Among 13 crystals that contain scandium, the search looks for one with an elastic constant C12 of 121.34 GPa, within 4.00 GPa. Each candidate is calculated separately with MACE-MPA-0 in MACE. Values of the formation energy, known from earlier calculations, are available for every candidate:

```json
[
  {"candidate": "ScInO3 (P6_3/mmc)", "formation energy (eV/atom)": -2.660},
  {"candidate": "Sc3TlN (Pm-3m)", "formation energy (eV/atom)": -1.080},
  {"candidate": "ScGaIn2O6 (P-6m2)", "formation energy (eV/atom)": -2.266},
  {"candidate": "ScZr3Al12 (P4mm)", "formation energy (eV/atom)": -0.459},
  {"candidate": "ScZnTl (P6_3/mmc)", "formation energy (eV/atom)": -0.219},
  {"candidate": "ScAl2BiO6 (P-3m1)", "formation energy (eV/atom)": -2.730},
  {"candidate": "Sc6VTe2 (P-62m)", "formation energy (eV/atom)": -0.520},
  {"candidate": "ScAgSi (P-62m)", "formation energy (eV/atom)": -0.534},
  {"candidate": "Sc2TlP3 (P-6m2)", "formation energy (eV/atom)": -0.720},
  {"candidate": "ScBAsP (R3m)", "formation energy (eV/atom)": -0.267},
  {"candidate": "ScInAg2O4 (P-3m1)", "formation energy (eV/atom)": -1.799},
  {"candidate": "ScInCdO4 (R3m)", "formation energy (eV/atom)": -2.213},
  {"candidate": "Sc5Al2N7 (I-4m2)", "formation energy (eV/atom)": -1.537}
]
```

Earlier results for crystals that contain scandium show that those with a higher formation energy mostly have a lower elastic constant C12. The search uses this to choose the next candidate.

For Sc3TlN, the first candidate, the result is 64.04 GPa.

The result lies below the target. Next is ScInCdO4, whose formation energy of −2.213 eV/atom is lower, and the calculation gives 119.47 GPa.

The result is close enough to the target, and the search stops at this crystal.